**Finding the strain along [0001] under uniaxial stress that gives Zr5Al2C3 (R-3m) its target volume per atom**

We want the strain along [0001] under uniaxial stress at which the volume per atom of Zr5Al2C3 (R-3m) comes to 16.041 Å³, give or take 0.010 Å³. Calculations with PBEsol in VASP should tell us. We can run the calculations at -2.4, -1.6, -0.8 and 0 % and at no other settings.

Starting point: −0.8 %, which gives 16.118 Å³. So far the result is too high. We know that stretching a crystal usually gives it more volume, so that points to −2.4 % as the next setting. It gives 15.965 Å³. From the last two runs, a linear estimate lands at about −1.61 %. The closest setting we can use is −1.6 %. Result: 16.041 Å³. That is inside the tolerance, so the search stops here after three runs.